# The strain along [001] under uniaxial stress at which BP (zinc blende) reaches a target volume per atom

The task: find the strain along [001] under uniaxial stress at which BP (zinc blende) has a volume per atom of 11.695 Å³, to within 0.008 Å³. We compute with PET-MAD-S 1.6 in UPET. Only -2.4, -1.6, -0.8 and 0 % are available as settings for the runs.

We begin with -1.6 %. The result is 11.589 Å³. The current result is too low. We use the fact that stretching a crystal usually gives it more volume and choose 0 % as the next setting. This run gives 11.695 Å³. That is close enough to the target 11.695 Å³, and the search ends. It takes two runs in total.